## Finding the thickness of a film with (010) faces at which AlGaPN (Cm) reaches a given ionisation energy

At which thickness of a film with (010) faces does the ionisation energy of AlGaPN (Cm) come to 5.8 eV, to within 0.1 eV? We answer this question with PBEsol calculations in VASP 6.6.1. The admissible settings for a run are 3.5, 5.2, 7 and 8.7 Å. No other values can be treated.

The first run, at 8.7 Å, gives 4.8 eV. The first run was placed at one end of the range of settings, and its result came out too low. Only settings on one side are left to try, so the search moves to 5.2 Å, which gives 5.2 eV.

We have moved the right way but have not yet gone far enough. A run at 3.5 Å gives 5.8 eV. This agrees with the target within the tolerance, and the search concludes.